Question: what share of Rb replaced by Cs gives RbAsO2 (Pbcm) a lattice parameter b of 7.86 Å, within 0.02 Å? The runs below use PBEsol as implemented in Quantum ESPRESSO. Runs are available at 0, 25, 50, 75 and 100 % and at no other settings.

Starting at 0 %, I get 7.75 Å. My first run used the setting at one end of the range, and its result came out too low. That leaves only settings on one side, so I ran 25 % next, which gives 7.86 Å. That is within the tolerance, so the search ends here.